Finding the biaxial strain in the (100) plane that gives HfTiNi2Sn2 (Pmn2_1) a chosen volume per atom

For HfTiNi2Sn2 (Pmn2_1), the volume per atom should reach 18.66 Å³, within 0.05 Å³. The task is to find the biaxial strain in the (100) plane at which this happens. Each run is a PBE calculation in GPAW. Runs are possible only at the following settings: 0, +1.5, +3 and +4.5 %.

The first run, at +4.5 %, gives 19.36 Å³. So far the result is too high. Since stretching a crystal usually gives it more volume, the next setting should be +3 %. The run with +3 % gives 19.01 Å³. I drew a straight line through the last two results. It meets the target at about +1.5 %. The nearest setting is +1.5 %, which gives 18.66 Å³. This result is within the tolerance of the target. The search ends here.